Here we look for a strain along [100] under uniaxial stress that brings the volume per atom of Cd3TeSeS (Cm) to 30.644 Å³. The tolerance is 0.008 Å³. The runs use PBE in VASP. The calculations can be done at -0.5, 0, +0.5 and +1 %. No other settings are available.

Our first setting is 0 %. It gives 30.540 Å³. With the value too low, we look to what we know: stretching a crystal usually gives it more volume. This points to +1 %, which gives 30.640 Å³. That falls within the tolerance. We are done after two runs.